Finding the pressure that gives Nb (bcc) a wanted density of states near the Fermi level

The task: find the pressure at which Nb (bcc) has a density of states near the Fermi level of 1.32 states/eV per atom, to within 0.01 states/eV per atom. Each run is a PBEsol calculation in ABINIT 10.8.3. Keep in mind that runs can be done at 0, 5, 10, 15 and 20 GPa and nowhere in between.

A first run at 0 GPa gives 1.47 states/eV per atom. The first result, taken at an end of the range, was too high. That leaves settings on one side only, so we go on with 10 GPa, which yields 1.39 states/eV per atom.

From the last two runs, a linear estimate puts the target at about 18.7 GPa. At 20 GPa, the nearest available setting, the result is 1.33 states/eV per atom. This is within the tolerance, so the search stops here.